The aim was to find which of 13 crystals that contain tungsten had an electronic permittivity of 4.359, within 0.060. The electronic permittivity was calculated for one candidate at a time with PBEsol in VASP. Values of the band gap from earlier calculations are given below for all candidates.

| candidate | band gap (eV) |
|---|---|
| Al6WO12 (R-3) | 3.118 |
| WTeO6 (R-3) | 1.851 |
| BaSrCaWO6 (I-4) | 3.044 |
| Na4WMoO8 (F-43m) | 4.546 |
| Ba2ZnWO6 (Fm-3m) | 2.944 |
| Sr2WMoO8 (I-4) | 3.891 |
| Na2WSnO6 (R-3) | 2.858 |
| WPbO4 (I4_1/a) | 3.066 |
| MgZnW2O8 (P2) | 3.078 |
| Ca2WMoO8 (I-4) | 3.569 |
| SrW2PbO8 (I-4) | 3.409 |
| BaW2PbO8 (I-4) | 3.601 |
| Ba2WMoO8 (I-4) | 4.122 |

Earlier results for crystals that contain tungsten showed that those with a larger band gap mostly had a lower electronic permittivity. This guided the choice of candidates.

First, Na4WMoO8 was calculated: 2.895.

Too low, so the search moved to a smaller band gap, choosing SrW2PbO8 at 3.409 eV. It gave 4.368.

The crystal sought had been found, after two runs.